### Minimum direct gap of CsRbPdIBr5 (Imm2) as a function of shear strain between [010] and [100]

At which shear strain between [010] and [100] does CsRbPdIBr5 (Imm2) reach a minimum direct gap of 1.10 eV, to within 0.01 eV? This is settled by HSE06@PBE calculations run in GPAW. No relaxation was part of these runs. The structures had already been relaxed with r2SCAN. Only 0, +1.5, +3 and +4.5 % are available as settings for the runs.

Run 1, at +1.5 %, comes out at 1.17 eV. The value lies above the target. Since one run cannot tell which direction helps, a second is made at 0 %, with 1.20 eV.

The target should fall at about +5.0 %, going by a straight line through the last two runs. +4.5 % is the nearest available choice and gives 1.10 eV. Close enough to 1.10 eV. Done after three runs.